The task is to find, among 8 crystals that contain boron, a crystal with a minimum direct gap of 1.7 eV, within 0.1 eV. Candidates are calculated one at a time with HSE06@PBE in GPAW. The crystal structures had been relaxed beforehand with rev-vdW-DF2.

The mean atomic mass of each candidate is already known and is listed below.

\begin{tabular}{lrr}
\hline
candidate & structure & mean atomic mass (u) \\
\hline
AlBN2 & P-62m & 16.5 \\
AlB3P4 & Pmm2 & 22.9 \\
BN & rock salt & 12.4 \\
GaB3PN3 & Pmm2 & 21.9 \\
AlB2N3 & Amm2 & 15.1 \\
InBN2 & Pmmn & 38.4 \\
AlB3N4 & Pmm2 & 14.4 \\
AlB3As4 & Pmm2 & 44.9 \\
\hline
\end{tabular}

In earlier results for crystals that contain boron, the minimum direct gap is mostly smaller when the mean atomic mass is higher. This relation is used to select the next candidate. First, GaB3PN3 is calculated. Its minimum direct gap is 2.6 eV. Too high. Moving to a higher mean atomic mass, the next candidate is AlB3P4 (22.9 u), with a result of 1.7 eV. This matches the target within the tolerance, so this crystal is the one sought.